Using VASP with r2SCAN, runs for Ba3SrNi4O8 (Imm2) at different values of strain along [001] under uniaxial stress are made until the transverse strain comes within 0.030 % of -0.328 %. Only -1, -0.5, +0.5 and +1 % are available as settings for the runs.

At -0.5 %, the first calculation returns 0.163 %. Current result is too high, and a crystal that is stretched in one direction usually shrinks across it. That points to +1 %, which comes out at -0.331 %. Close enough to -0.328 %. Done after two runs.